Matching a wanted formation energy within crystals that contain scandium

This search looks among 13 crystals that contain scandium for one whose formation energy is -0.625 eV/atom within 0.100 eV/atom, calculating candidates one by one with SevenNet-0 in SevenNet. The mean nearest-neighbour distance of each candidate is known from earlier calculations and is listed in the following table.

| candidate | structure | mean nearest-neighbour distance (Å) |
|---|---|---|
| Sc2TeO2 | I4/mmm | 2.353 |
| ScNi2Ge2 | I4/mmm | 2.470 |
| YSc2InN4 | C2/m | 2.285 |
| ScGaInAs3 | P3m1 | 2.573 |
| Mg3ScAl3In2O12 | Cm | 1.956 |
| KScCuO3 | Imm2 | 2.034 |
| KScSn2O6 | Pmm2 | 2.100 |
| Sc2In | P6_3/mmc | 3.001 |
| Sc3Cd2AgSn3 | Amm2 | 2.892 |
| Ba2ScNbO6 | Fm-3m | 2.224 |
| La2ScAl3O9 | Cmmm | 2.012 |
| Lu3Sc5Te | P-62m | 3.110 |
| Sc3FeBC3 | Cm | 1.889 |

Previous results for crystals that contain scandium suggest that their formation energy mostly rises with the mean nearest-neighbour distance, being higher where the mean nearest-neighbour distance is larger. This relation guided which candidates were tried.

Starting with La2ScAl3O9, the calculated formation energy is -3.189 eV/atom. This is too low, so a crystal with a larger mean nearest-neighbour distance comes next: Sc3Cd2AgSn3, whose mean nearest-neighbour distance is 2.892 Å. It gives -0.429 eV/atom. This is too high, so a crystal with a smaller mean nearest-neighbour distance comes next: ScGaInAs3, whose mean nearest-neighbour distance is 2.573 Å. It gives -0.499 eV/atom. The straight line through the last two points reaches the target at a mean nearest-neighbour distance near 1.999 Å, and KScCuO3, whose mean nearest-neighbour distance of 2.034 Å is closest among those left, yields -1.786 eV/atom. From the last two results, a linear estimate suggests a mean nearest-neighbour distance of about 2.520 Å. Among the remaining crystals, ScNi2Ge2 (2.470 Å) lies nearest and gives -0.616 eV/atom. That places it within the tolerance, and the search concludes after five runs.